**Selection among crystals that contain hafnium by formation energy**

A crystal with a formation energy of -1.862 eV/atom within 0.070 eV/atom is sought among 8 crystals that contain hafnium. The calculations, performed one candidate at a time, employ r2SCAN+D3(BJ)-ATM in the unnamed code.

For every candidate, the mean atomic mass is available beforehand and is summarized in the table.

```json
[
  {"candidate": "ZrHfTi2O8", "structure": "Cm", "mean atomic mass (u)": 41.12},
  {"candidate": "Hf4C3O", "structure": "R-3m", "mean atomic mass (u)": 95.75},
  {"candidate": "Sr2HfNbO6", "structure": "P4/mmm", "mean atomic mass (u)": 54.26},
  {"candidate": "Hf2SiSnO8", "structure": "I-4m2", "mean atomic mass (u)": 52.65},
  {"candidate": "Sr2HfSiO6", "structure": "Fm-3m", "mean atomic mass (u)": 47.78},
  {"candidate": "HfTiN2", "structure": "Pmmn", "mean atomic mass (u)": 63.59},
  {"candidate": "ZrHfO4", "structure": "P2/c", "mean atomic mass (u)": 55.62},
  {"candidate": "HfTiO4", "structure": "I-4m2", "mean atomic mass (u)": 48.39}
]
```

Within crystals that contain hafnium, a higher mean atomic mass has mostly been found together with a higher formation energy in previous results, and this observation informs which candidate is examined next.

Calculation of the formation energy of Hf2SiSnO8, the first candidate, gives -3.000 eV/atom. This result is too low, so a crystal with a higher mean atomic mass is chosen next: HfTiN2, with a mean atomic mass of 63.59 u. It gives -1.869 eV/atom. This identifies the crystal sought, and no further candidates need to be examined.